I looked for a crystal among 12 crystals that contain carbon with a mean nearest-neighbour distance of 2.1752 Å within 0.0400 Å, calculating one candidate at a time with PET-OMat-S+D3(BJ) in UPET 0.3.1. The table gives the known mean atomic mass of each candidate.

\begin{tabular}{lr}
\hline
candidate & mean atomic mass (u) \\
\hline
CI4 (C2/c) & 103.9 \\
SnC (zinc blende) & 65.4 \\
GeSn2C3N8 (Pm) & 32.7 \\
HfSiC2 (P3m1) & 57.6 \\
H3CBr (P2\_1/c) & 19.0 \\
TiSi4C5 (R3m) & 22.0 \\
PtH12C12N2Cl4 (P-1) & 16.8 \\
TiSiC2 (R3m) & 25.0 \\
CS2 (rutile) & 25.4 \\
SiSnC2 (P6\_3mc) & 42.7 \\
H4CSN2 (Pmc2\_1) & 9.5 \\
NaCO2 (P2\_1/c) & 16.7 \\
\hline
\end{tabular}

The choice of candidates rests on earlier results for crystals that contain carbon: those with a higher mean atomic mass mostly have a larger mean nearest-neighbour distance.

I started with GeSn2C3N8. Its mean nearest-neighbour distance comes out as 1.5951 Å. Below the target. HfSiC2 has a higher mean atomic mass, 57.6 u, and gives 1.9802 Å. A straight line through the last two results puts the target at a mean atomic mass of about 70.2 u. Of those left, SnC comes nearest (65.4 u), and it gives 2.1837 Å. This is the crystal I was looking for, so the search ends here.